We search among 11 crystals that contain gallium for one with a Debye temperature of 287.5 K within 10.0 K, computing one candidate after the other with PET-OMat-S in UPET.

Earlier calculations supply the volume per atom for all candidates. We list them in the table below.

| candidate | structure | volume per atom (Å³) |
|---|---|---|
| GaCo | CsCl type | 11.978 |
| Al2GaIn5Sb2P6 | Fmm2 | 26.326 |
| Zn3GaNi3As | Amm2 | 13.238 |
| AlGa2SbAs2 | P3m1 | 25.746 |
| Hf6Ga2Mo | P-62m | 20.251 |
| Ga2InN3 | P3m1 | 13.169 |
| Ga3P2N | P3m1 | 17.746 |
| AlGaRu2 | Heusler | 13.716 |
| Al4Ga4AsN7 | Cm | 12.390 |
| BaGa4Ag3 | P4/mmm | 22.845 |
| AlGaSbAs | P3m1 | 26.828 |

Among crystals that contain gallium, a larger volume per atom mostly goes with a lower Debye temperature, according to earlier results. This guides our choice of candidates. We start with Al4Ga4AsN7, which gives 613.2 K. Since the value is too high, we choose Al2GaIn5Sb2P6, with a larger volume per atom of 26.326 Å³, and obtain 288.9 K. This meets the target 287.5 K, so this crystal is the one we look for. The search ends after two runs.